Setting the density of states near the Fermi level of TaNb3S8 (P2/m) by varying the biaxial strain in the (001) plane

To find out at which biaxial strain in the (001) plane the density of states near the Fermi level of TaNb3S8 (P2/m) equals 0.834 states/eV per atom to within 0.006 states/eV per atom, a series of GFN1-xTB calculations was run in tblite. These calculations start from crystal structures which had been relaxed with PBE+D3(BJ) beforehand. Only the settings -2, -1, 0, +1 and +2 % were available for the runs.

Starting at 0 %, the calculation returns 0.888 states/eV per atom. Since the value is too high and a single run cannot tell which direction to move in, a second run at +2 % was needed, and it gives 0.957 states/eV per atom.

A straight line through the last two runs reaches the target at about -1.6 %, so the next run was made at the nearest available setting, -2 %, which gives 0.835 states/eV per atom. This meets the target of 0.834 states/eV per atom within the tolerance, which brought the search to an end.